Density of LaAlO3 (cubic perovskite) as a function of biaxial strain in the (001) plane

I ran CHGNet 0.3.0 in the chgnet package to find the biaxial strain in the (001) plane at which LaAlO3 (cubic perovskite) reaches a density of 6.24 g/cm³. The tolerance was 0.01 g/cm³. I can only run it at 0, +0.8, +1.6 and +2.4 %.

Starting at 0 %, I got 6.41 g/cm³. Right now the value is too high. Since stretching a crystal usually lowers its density, I moved to +1.6 %. The value there is 6.29 g/cm³. A straight line through the last two runs reaches the target at about +2.27 %. The nearest available setting is +2.4 %, which gives 6.24 g/cm³. This is close enough to 6.24 g/cm³. The search ends after three runs.

Here are all the runs, in the order I made them.

| strain (%) | density (g/cm³) |
|---|---|
| 0 | 6.41 |
| 1.6 | 6.29 |
| 2.4 | 6.24 |